### Volume per atom of MoN (NiAs type) as a function of strain along [11-20] under uniaxial stress

The question here is at which strain along [11-20] under uniaxial stress the volume per atom of MoN (NiAs type) reaches 10.11 Å³, within 0.01 Å³. We answer it with calculations using PET-OMat-S in UPET. Calculations are available only at the following settings: 0, +1.5, +3 and +4.5 %.

The first run, at 0 %, gives 10.04 Å³. The value so far is too low. Since stretching a crystal usually gives it more volume, the next run moves to +3 %, which gives 10.18 Å³.

From a linear estimate based on the last two runs, the target should lie at about +1.5 %. Running at +1.5 %, the closest available setting, gives 10.11 Å³. This is within the tolerance, so the search stops here.